### Target formation energy in crystals that contain nitrogen

Goal: find one of 9 crystals that contain nitrogen with a formation energy of −0.2844 eV/atom, within 0.0600 eV/atom. Candidates are calculated one by one with r2SCAN in the unnamed plane-wave code. The following table gives the known mean nearest-neighbour distance of the candidates. All values are from earlier calculations.

| candidate | structure | mean nearest-neighbour distance (Å) |
|---|---|---|
| YSc3Ga2N6 | P3m1 | 2.23 |
| Nb4WC2N3 | P-6m2 | 2.22 |
| Th2SeN2 | I4/mmm | 2.56 |
| Y2ScGaN4 | Cm | 2.18 |
| LuCN | C2/m | 1.68 |
| Zr2Pb2N3F3 | Pmmm | 2.27 |
| Al3Ga3AsN5 | P3m1 | 1.95 |
| SiGeSnN4 | Pm | 1.82 |
| Ga3In2N5 | R-3m | 2.17 |

In earlier results for crystals that contain nitrogen, the mean nearest-neighbour distance and the formation energy mostly move in opposite directions. A larger mean nearest-neighbour distance points to a lower formation energy. This guides the search. Candidate 1 is Th2SeN2, with a result of −2.1709 eV/atom. Below the target, so we move to a smaller mean nearest-neighbour distance. SiGeSnN4 has 1.82 Å and gives −0.3029 eV/atom. This is the one that was looked for. The search stops after two runs.